To find the strain along [0001] under uniaxial stress that gives CdHgTeS (P3m1) a volume per atom of 30.28 Å³ (within 0.01 Å³), I ran a series of SevenNet-0+D3(BJ) calculations in SevenNet 0.13.0. Only the following settings can be run: -0.5, 0, +0.5 and +1 %.

The first calculation is at 0 % and yields 30.24 Å³. So far the result is too low, and because stretching a crystal usually gives it more volume, the search moves to +1 %. That run gives 30.31 Å³. Fitting a straight line to the last two runs gives roughly +0.57 %. Taking the nearest available setting, +0.5 %, the result is 30.27 Å³. That counts as a match for the target, and the search is finished after three runs.